### Setting the volume per atom of BN (P-6m2) by varying the biaxial strain in the (0001) plane

Our question concerns BN (P-6m2): which biaxial strain in the (0001) plane yields a volume per atom of 8.49 Å³ within 0.03 Å³? We proceed by running rev-vdW-DF2 calculations in VASP 6.6.1. Since calculations could be done at -3, -2, -1 and 0 % only, the question must be answered among these values.

At -3 %, the starting point, the result is 8.30 Å³. With the value too low, the relevant fact is that stretching a crystal usually gives it more volume. Accordingly the next run uses -1 %, giving 8.66 Å³.

A straight line through the last two runs reaches the target at about -1.9 %. The nearest available setting is -2 %, which gives 8.48 Å³. That is close enough to 8.49 Å³, and the search stops after three runs.